This section determines the pressure for which the lattice parameter a of MgZn (CsCl type) is 3.1422 Å within 0.0060 Å. All runs use AM05 in ABINIT 10.8.3. Runs are available at 0, 2.5, 5 and 7.5 GPa and at no intermediate or further settings.

At 5 GPa, the first calculation gives 3.1791 Å. Because pressure usually shortens the lattice parameters, a value that is too high indicates which side to search. The next setting was 7.5 GPa, and the result was 3.1462 Å. This meets the target within the tolerance. The search stops here, with two runs made in total.